Sought: the pressure that gives Co2NiRuSi8 (Cm) a lattice parameter b of 3.767 Å, within 0.004 Å. All runs were made with optB88-vdW in VASP. No settings other than 0, 4, 8 and 12 GPa were considered in the calculations.

At 0 GPa, the first run yields 3.827 Å. The next run used 4 GPa, which gave 3.793 Å. This setting was chosen on the side indicated by physics, since pressure usually shortens the lattice parameters and the preceding value was too high. The last two runs, joined by a straight line, place the target at about 7.1 GPa. At 8 GPa, the nearest setting available, 3.764 Å is obtained. The deviation from the target is within the tolerance. The search was therefore closed.